Exercise: at which biaxial strain in the (010) plane does the density of Ti4W3MoSi8 (Pm) reach 7.842 g/cm³, within 0.009 g/cm³? We answer this with PBEsol calculations in the unnamed plane-wave code. Consider only -0.8, 0, +0.8 and +1.6 %, since runs at any other setting are not possible here.

At +0.8 %, the calculation yields 7.721 g/cm³. The current result is too low. It is known that stretching a crystal usually lowers its density. The search therefore moves to 0 %, which gives 7.780 g/cm³. From the last two runs, a linear estimate gives −0.84 %. The run at the nearest setting, −0.8 %, yields 7.847 g/cm³. This meets the target of 7.842 g/cm³ within the tolerance. The search ends after three runs.